### Screening crystals of space group R32 for a target maximum zone-centre phonon frequency without LO shift

Which of 10 crystals of space group R32 reaches a maximum zone-centre phonon frequency without LO shift of 658.6 cm⁻¹, within 10.0 cm⁻¹? To answer this, the maximum zone-centre phonon frequency without LO shift is computed with MACE-MPA-0 in MACE for one candidate at a time.

Earlier calculations already provide the volume per atom for every candidate, and these values are collected in the following table.

| candidate | volume per atom (Å³) |
|---|---|
| LuAlO3 | 11.12 |
| YTlO3 | 15.02 |
| ZrPbBi2O6 | 16.75 |
| PbGeO3 | 13.33 |
| Sc2PbB2Se7 | 34.64 |
| SnSiO3 | 11.50 |
| RbLiTa2O6 | 12.79 |
| CaSc2ZrO6 | 12.56 |
| VAlO3 | 9.64 |
| LaY3B4O12 | 12.98 |

The choice is guided by earlier results for crystals of space group R32, where the maximum zone-centre phonon frequency without LO shift is mostly lower when the volume per atom is larger.

Beginning with ZrPbBi2O6, the workflow obtains a maximum zone-centre phonon frequency without LO shift of 634.3 cm⁻¹.

This is too low, so the next candidate should have a smaller volume per atom. The choice is YTlO3, whose volume per atom is 15.02 Å³, and it gives 524.9 cm⁻¹.

Contrary to the rule of thumb, YTlO3 lands further from the target, so the volume per atom cannot be the only factor. The search goes on. Since the result lies below the target, a crystal with a smaller volume per atom is taken next: VAlO3, at 9.64 Å³, which gives 705.4 cm⁻¹.

Following a straight line through the previous two results, the target should lie at a volume per atom near 11.03 Å³. Of the crystals not yet calculated, LuAlO3 (11.12 Å³) is closest, giving 667.4 cm⁻¹.

The result matches the target of 658.6 cm⁻¹ within the tolerance, so the search stops with this crystal.